Tuning the density of InAs (zinc blende) through the biaxial strain in the (001) plane

The question here is which biaxial strain in the (001) plane brings the density of InAs (zinc blende) to 5.46 g/cm³ within 0.01 g/cm³. It is answered with PBE calculations in GPAW. At settings other than -2, -1, 0, +1 and +2 %, no runs could be done.

The search begins at 0 %, and the result there is 5.36 g/cm³. Up to this point the value was too low. It is known that stretching a crystal usually lowers its density, so the search moved to -1 % and obtained 5.41 g/cm³. A linear estimate from the last two runs puts the target at about -2.0 %, so the next run is at -2 %, the nearest setting available. It gives 5.46 g/cm³. This is within the tolerance, so the search ended after three runs.